# Matching a desired band gap among crystals that contain fluorine

Which of 9 crystals that contain fluorine has a band gap of 2.397 eV, within 0.300 eV? To find out, the band gap is calculated with r2SCAN in Quantum ESPRESSO, one candidate at a time. These calculations started from structures already relaxed with PBEsol. The mean atomic mass of all candidates is already available and is shown below.

<table>
<tr><th>candidate</th><th>structure</th><th>mean atomic mass (u)</th></tr>
<tr><td>BeF2</td><td>P3_121</td><td>16</td></tr>
<tr><td>Rb4TiPtF12</td><td>P-3m1</td><td>45</td></tr>
<tr><td>Au4NF</td><td>P-43m</td><td>137</td></tr>
<tr><td>YF3</td><td>R-3c</td><td>36</td></tr>
<tr><td>BaIF</td><td>P4/nmm</td><td>94</td></tr>
<tr><td>RbKMg2F6</td><td>P4/mmm</td><td>29</td></tr>
<tr><td>SrF2</td><td>fluorite</td><td>42</td></tr>
<tr><td>Na2MgF4</td><td>I4/mmm</td><td>21</td></tr>
<tr><td>CsRbMnHgF6</td><td>P4/nmm</td><td>59</td></tr>
</table>

Among crystals that contain fluorine, the mean atomic mass and the band gap tend to move in opposite directions in earlier results, so a higher mean atomic mass points to a smaller band gap. This helps decide where to look.

To start with, YF3 is calculated and gives 8.035 eV.

Since the value is above the target, the search moves to a crystal with a higher mean atomic mass, namely BaIF (94 u), which gives 4.553 eV.

On a linear estimate from the last two results, the target lies at a mean atomic mass near 130 u. Au4NF, with 137 u, is the closest of the remaining crystals and gives 0.000 eV.

After three runs, the search ends without a match. Judging by the results gathered so far and the rule that steered the search, the crystal we are looking for should have its mean atomic mass somewhere between 94 u and 137 u, yet none of the candidates still untried falls in that window. The nearest result came from BaIF, at 4.553 eV.